The aim here is to find, among 15 crystals that contain iron, one with a net spin moment per atom of 1.308 μB to within 0.060 μB. Each candidate is calculated in turn using r2SCAN in the unnamed code. The crystal structures had been relaxed beforehand with PBEsol.

The density of states near the Fermi level of every candidate is already known from earlier calculations. The table below collects these values.

| candidate | structure | DOS within 0.2 eV of the Fermi level (states/eV per atom) |
|---|---|---|
| Mn3FeNi3Pt | P-4m2 | 0.542 |
| FeCoB2 | Pmn2_1 | 0.428 |
| FeCoNi | I4mm | 0.782 |
| Fe2CoNi2 | I4/mmm | 0.772 |
| Fe3NiSi2 | Amm2 | 0.426 |
| FeCoB | Fmmm | 0.534 |
| FeNi3 | Cu3Au type | 0.571 |
| Ga2FeTe4 | P-42m | 0.036 |
| Li2FeCoO4 | I-4m2 | 0.236 |
| Ce2AlFeO6 | Fm-3m | 0.745 |
| FeCoTe2 | Imm2 | 0.589 |
| La2ScFeO6 | P4/mmm | 0.183 |
| FeNi | C2/m | 0.747 |
| Fe3Ag3Sb2 | P4mm | 0.444 |
| FeCo2Ni | P4/mmm | 0.703 |

Earlier work on crystals that contain iron suggests a helpful rule for them: where the density of states near the Fermi level is higher, the net spin moment per atom is mostly larger as well. This guides the choice.

The search opens with Fe3Ag3Sb2, and its net spin moment per atom is 0.978 μB. Too low, so a higher density of states near the Fermi level is called for. The next choice is FeNi3, at 0.571 states/eV per atom, and it yields 1.318 μB. This crystal fits the target of 1.308 μB, which ends the search.